**Effect of strain along [010] under uniaxial stress on the mean nearest-neighbour distance of SiGe2SnO8 (Pm), with a target value in view**

At which strain along [010] under uniaxial stress does the mean nearest-neighbour distance of SiGe2SnO8 (Pm) reach 1.8508 Å, within 0.0008 Å? I answer this with PBEsol calculations in VASP 6.6.1. I can run calculations only at the following settings: -4.5, -3, -1.5 and 0 %.

The first run, at 0 %, gives 1.8661 Å.

My current result is too high, and stretching a crystal usually moves its atoms apart. I therefore chose -3 % and obtained 1.8555 Å.

A straight line through the last two runs reaches the target at about -4.3 %. The nearest available setting is -4.5 %, which gives 1.8507 Å.

This result lies within the tolerance of the target, and I stop after three runs.